Using PBE in the unnamed code, we search for the shear strain between [001] and [100] at which the mean nearest-neighbour distance of FeSiGe (Ima2) equals 2.4375 Å to within 0.0010 Å. In answering this, we are restricted to the settings at which a run can be made, namely 0, +1.8, +3.6 and +5.4 %.

The search opens with a run at +1.8 %, which gives 2.4475 Å. Since the result is too high and one point does not reveal the direction, we try +5.4 % next and obtain 2.4257 Å. The straight line through the two most recent runs crosses the target at about +3.5 %. Taking the closest available setting, +3.6 %, we find 2.4379 Å. This meets the target of 2.4375 Å within the tolerance, which brings the search to an end.